# Search over pressure for a chosen volume per atom of NbAl3 (I4/mmm)

Using PBE in SIESTA, I search for the pressure that gives NbAl3 (I4/mmm) a volume per atom of 14.9 Å³, with a tolerance of 0.1 Å³. Calculations can be run at 0, 5, 10 and 15 GPa, but not at values in between or beyond these.

Starting at 5 GPa, I get 15.4 Å³. The value so far is too high. Since pressure lowers the volume per atom, I moved to 10 GPa, which gave 14.9 Å³. That is within the tolerance, so the search stops here.